Using MACE with MACE-MPA-0, we looked for the share of Bi replaced by Sb at which PdPt3Bi8 (R-3) attains a maximum zone-centre vibration frequency of 169.4 cm⁻¹, accepting results within 1.0 cm⁻¹. Runs are available at 12.5, 62.5, 87.5 and 100 % and at no other settings.

Our first calculation was done at 100 %. It yields 179.7 cm⁻¹. Because the first run was already at a limit of the range and came out too high, the remaining choices all fall on one side. 62.5 % was next in line and produced 169.8 cm⁻¹. The result falls within the tolerance, so this setting is the one we keep.